Search for the strain along [001] under uniaxial stress that gives HfCoNiSi2 (I-4m2) a target density

Sought: the strain along [001] under uniaxial stress at which the density of HfCoNiSi2 (I-4m2) reaches 8.687 g/cm³, within 0.006 g/cm³. This is answered by calculations with PBE in VASP 6.6.1. Runs can be performed at the following settings only: -3, -1.5, 0, +1.5 and +3 %.

The first run is made at 0 %. Result: 8.650 g/cm³. The value so far is too low. Since stretching a crystal usually lowers its density, −3 % was run next. It gave 8.711 g/cm³. A straight line through the last two runs reaches the target at about −1.8 %. The nearest available setting, −1.5 %, gives 8.683 g/cm³. This is within the tolerance of the target, and the search ends.